The question was which of 10 crystals that contain cadmium has a minimum direct gap of 3.42 eV, within 0.08 eV. We calculated the minimum direct gap for one candidate at a time with PBE0@PBE in GPAW. Before these calculations, all structures had already been relaxed with PBEsol. We used the known mean atomic mass of the candidates, listed here.

```
candidate   structure  mean atomic mass (u)
CdCS3            R-3c                  44.1
Mg2ZnCdSe4       P3m1                  67.8
LiCdPO4          Pnma                  30.6
ZnCd2HgTe4      P-4m2                 125.1
Mg2ZnCdO4        P3m1                  36.3
Cd5HgSe4S2       P3m1                  95.2
Mg2ZnCdS4        P3m1                  44.3
MgZnCdS3         P3m1                  49.7
MgCdTe2          P3m1                  98.0
Cd2TeSe            Cm                 107.8
```

We used a trend from earlier results for crystals that contain cadmium: those with a higher mean atomic mass mostly have a smaller minimum direct gap.

For CdCS3, the first candidate, the result was 3.03 eV. Since the result was too low, we chose LiCdPO4, with a lower mean atomic mass (30.6 u). Its result was 5.93 eV. This was too high, so a crystal with a higher mean atomic mass came next: Mg2ZnCdO4, whose mean atomic mass is 36.3 u. It gave 3.15 eV. After three runs, the search was stopped. The earlier results and the search rule pointed to a mean atomic mass between 30.6 u and 36.3 u for a target of 3.42 eV. No untried candidate lay in that interval, and the nearest value found was 3.15 eV, for Mg2ZnCdO4.